The task is to find, among 10 crystals of three elements, a crystal with a formation energy of 0.178 eV/atom. The tolerance is 0.020 eV/atom. The calculations use PBE in VASP, one candidate at a time.

The mean atomic mass of all candidates is already available. It is listed below.

\begin{tabular}{lr}
\hline
candidate & mean atomic mass (u) \\
\hline
Dy10Ga3Fe (P6\_3/mmc) & 135 \\
Si5Ge8Pb3 (Pmm2) & 84 \\
TaMoC2 (P-3m1) & 75 \\
GaIn4Sb5 (Imm2) & 114 \\
CoIr2Si6 (P-3m1) & 68 \\
Ti2CoCu (P4/nmm) & 55 \\
K3NiSn4 (Pmmn) & 81 \\
Hf3NbO8 (I-42m) & 63 \\
NiMoP2 (P6\_3/mmc) & 54 \\
Y3Ga8Fe3 (Immm) & 71 \\
\hline
\end{tabular}

Among crystals of three elements, a higher mean atomic mass mostly goes with a higher formation energy. Earlier results show this. We use it to choose the next candidate.

First, NiMoP2 is calculated. Its formation energy is -0.597 eV/atom. This result is too low. A crystal with a higher mean atomic mass is tried next. That is TaMoC2, with a mean atomic mass of 75 u. It gives -0.104 eV/atom. A straight line through the last two results puts the target at a mean atomic mass of about 87 u. Among the remaining candidates, Si5Ge8Pb3 comes nearest, at 84 u. It gives 0.186 eV/atom. This crystal meets the target within the tolerance. No further candidates are needed.